## Screening sheets that contain selenium for a target electron affinity

We search 9 sheets that contain selenium for an electron affinity of 3.9 eV, allowing a deviation of 0.1 eV. The calculations, one candidate at a time, use optB88-vdW in CP2K 2026.2. Before starting, we gather the band gap of each candidate from earlier calculations in the following table.

```json
[
  {"candidate": "W3Se4S2", "form": "single layer", "band gap (eV)": 1.6},
  {"candidate": "Hf3Se5S", "form": "2 layers", "band gap (eV)": 0.7},
  {"candidate": "BiSb5Se9", "form": "single layer", "band gap (eV)": 0.7},
  {"candidate": "ZrHfSe2S2", "form": "single layer", "band gap (eV)": 0.8},
  {"candidate": "BiSbTe2Se", "form": "single layer", "band gap (eV)": 0.8},
  {"candidate": "ZrHfSnSeS5", "form": "single layer", "band gap (eV)": 0.8},
  {"candidate": "Sb2Se3", "form": "parallel, Se over Sb", "band gap (eV)": 0.4},
  {"candidate": "Pb2SeS", "form": "single layer", "band gap (eV)": 1.6},
  {"candidate": "WSe2", "form": "5 layers", "band gap (eV)": 1.1}
]
```

For sheets that contain selenium, earlier results suggest that a larger band gap mostly goes with a smaller electron affinity. This trend helps us decide which candidate to try next. We begin the search with Sb2Se3, obtaining an electron affinity of 5.1 eV. Too high. A crystal with a larger band gap should bring us closer, so we try WSe2 with 1.1 eV, which gives 4.0 eV. The search among the crystals is complete, since this one meets the target of 3.9 eV.